### Finding the strain along [0001] under uniaxial stress that sets the uniaxial stress of Mn6PdIr (P-6m2)

Which strain along [0001] under uniaxial stress brings the uniaxial stress of Mn6PdIr (P-6m2) to 6.201 GPa? We accept results within 0.700 GPa. Each run is done with UPET at the PET-OMAD-S level. Runs are only possible at -1.6, -0.8, +0.8 and +1.6 %.

The first run, at +0.8 %, gives 3.231 GPa. The last result is too low. The relevant physics is that more stretching needs more tensile stress. +1.6 % lies on the side this suggests. Its result is 6.385 GPa. That is close enough to 6.201 GPa. We stop after two runs.